# On the biaxial strain in the (001) plane required for a chosen maximum zone-centre phonon frequency without LO shift in RuB2 (Pmmn)

This search looks for the biaxial strain in the (001) plane at which the maximum zone-centre phonon frequency without LO shift of RuB2 (Pmmn) equals 775.7 cm⁻¹, with a tolerance of 4.0 cm⁻¹. The calculations are done with PBEsol in the unnamed plane-wave code. Only the settings 0, +0.8, +1.6 and +2.4 % can be computed.

A first calculation at 0 % yields 832.0 cm⁻¹. A value too high at the extreme setting leaves settings on one side only. Of these, +0.8 % comes next. Its result is 804.5 cm⁻¹.

By a linear estimate from the two most recent runs, the target lies at about +1.64 %. At +1.6 %, the nearest available setting, the result is 777.8 cm⁻¹. With the target at 775.7 cm⁻¹, the result falls within the tolerance. The search therefore stops.

Below, the same runs appear in tabular form, earliest first.

<table>
<tr><th>strain (%)</th><th>max. phonon at Γ, no LO shift (cm⁻¹)</th></tr>
<tr><td>0</td><td>832.0</td></tr>
<tr><td>0.8</td><td>804.5</td></tr>
<tr><td>1.6</td><td>777.8</td></tr>
</table>